Among 14 crystals of space group C2/m that contain antimony, one with a transverse speed of sound of 2.512 km/s within 0.060 km/s is sought. Candidates are calculated one after another using PET-OMat-S in UPET.

The table below lists the volume per atom of each candidate, taken from earlier calculations.

| candidate | volume per atom (Å³) |
|---|---|
| MnCoSb6 | 24.711 |
| GaSbO4 | 12.944 |
| MnRhSb6 | 25.788 |
| Ni3Sb4 | 18.888 |
| Ru3OsSb8 | 21.892 |
| ScAlSb2O6 | 12.874 |
| MnSb4 | 26.880 |
| Ni3Sn2Sb2 | 18.471 |
| GeBiSbTe4 | 31.283 |
| Sr2CaMgCu4Sb4 | 23.784 |
| Na2BiSbTe4 | 33.057 |
| K2BiSbS4 | 27.210 |
| K2BiSbTe4 | 37.336 |
| MnNiSb6 | 24.694 |

Among crystals of space group C2/m that contain antimony, a larger volume per atom has in earlier results mostly gone together with a lower transverse speed of sound, and the selection follows this relation.

The first candidate is K2BiSbTe4, with a transverse speed of sound of 1.691 km/s. Since the result is too low, K2BiSbS4 is chosen next for its smaller volume per atom (27.210 Å³). Its calculation yields 2.363 km/s. A linear estimate from the last two results puts the target near a volume per atom of 24.965 Å³. The nearest remaining candidate is MnCoSb6, at 24.711 Å³, which yields 2.521 km/s. This crystal is therefore the one sought, and the search ends.